Matching a target lattice thermal conductivity at 300 K among crystals of two elements

Which of 9 crystals of two elements had a lattice thermal conductivity at 300 K of 28.27 W/(m K), to within 2.00 W/(m K), was determined by calculating one candidate at a time with r2SCAN in the unnamed code.

The mean atomic mass was already known for every candidate, as listed below.

| candidate | mean atomic mass (u) |
|---|---|
| Si7Sn (Amm2) | 39.4 |
| Ga3Os (P4_2/mnm) | 99.8 |
| Ga2Ru (Fddd) | 80.2 |
| Al2O3 (R-3c) | 20.4 |
| Al2Se3 (I4_1md) | 58.2 |
| Si3N4 (P6_3/m) | 20.0 |
| Ta2O5 (Pmmn) | 63.1 |
| GaSb (R-3m) | 95.7 |
| CoAs2 (P2_1/c) | 69.6 |

The choice of candidates followed earlier results for crystals of two elements, in which a higher mean atomic mass mostly came with a lower lattice thermal conductivity at 300 K.

Ga2Ru was calculated first and gave 7.81 W/(m K).

A result that low called for a lower mean atomic mass. The next candidate, CoAs2, with a mean atomic mass of 69.6 u, gave 27.58 W/(m K).

The target was met by CoAs2, at 27.58 W/(m K), after two runs.